Which of 12 crystals of space group C2/m has a formation energy of -1.2316 eV/atom, within 0.1000 eV/atom? The formation energy is calculated for one candidate at a time. The calculations use PBEsol in VASP.

We start from known values. Earlier calculations give the volume per atom of all candidates, listed here.

<table>
<tr><th>candidate</th><th>volume per atom (Å³)</th></tr>
<tr><td>Nb8CN7</td><td>10.474</td></tr>
<tr><td>CaTiMn4Si4</td><td>14.189</td></tr>
<tr><td>Mg2Sn3O8</td><td>12.510</td></tr>
<tr><td>LiZr2BiO6</td><td>14.094</td></tr>
<tr><td>In2BiSbTe4</td><td>31.458</td></tr>
<tr><td>Na6ZnCd2</td><td>28.135</td></tr>
<tr><td>Pt3Se4S2</td><td>19.091</td></tr>
<tr><td>Al6WMo</td><td>14.896</td></tr>
<tr><td>Ag2SnPbS4</td><td>20.179</td></tr>
<tr><td>Li2CO3</td><td>8.870</td></tr>
<tr><td>CdCu2SnO4</td><td>13.927</td></tr>
<tr><td>LiLa4GaO8</td><td>13.102</td></tr>
</table>

Earlier results cover crystals of space group C2/m. In them, the formation energy is mostly higher where the volume per atom is larger. This helps decide which candidate to try.

1. The first candidate is CaTiMn4Si4. Its formation energy comes out at -0.4373 eV/atom.
2. The result is above the target. A crystal with a smaller volume per atom is needed. Li2CO3 has a volume per atom of 8.870 Å³, and it gives -1.8769 eV/atom.
3. Draw a straight line through the last two results. It reaches the target near a volume per atom of 11.254 Å³. The closest remaining candidate is Nb8CN7, with 10.474 Å³. Its result is -1.2779 eV/atom.

Nb8CN7 reaches -1.2779 eV/atom, close enough to -1.2316 eV/atom. It took three runs to find it.